Our question: at what strain along [001] under uniaxial stress does the transverse strain of Tl2TeCl6 (Fm-3m) reach 0.8 %, within 0.1 %? We answer it with LDA calculations in VASP. Our choice is limited to -2, -1, +1 and +2 %. Any other setting is outside what we can compute.

The first run is at -1 %. It gives 0.4 %.

Physics tells us that a crystal that is stretched in one direction usually shrinks across it. The value is too low, so we step to -2 %. The result is 0.8 %. That meets the tolerance. No further runs are needed.